In this part we want to find the share of Se replaced by Te at which the volume per atom of PbSe (rock salt) reaches 28.3 Å³, within 0.2 Å³. To answer this we ran calculations with PBEsol in Quantum ESPRESSO. Our choice was restricted to the settings we could actually run, which were 0, 25, 50, 75 and 100 %.

The first run, at 100 %, gives 33.3 Å³. The value from the first run, at the extreme setting, was too high. With only one direction left to go, we moved on to 50 %. This run gave 30.9 Å³. We moved in the right direction, just not far enough. Going on to 25 % gives 29.7 Å³. The direction was right but the step too short. At 0 %, further along, the result is 28.4 Å³. That lies within the tolerance of the target, so no more runs are needed.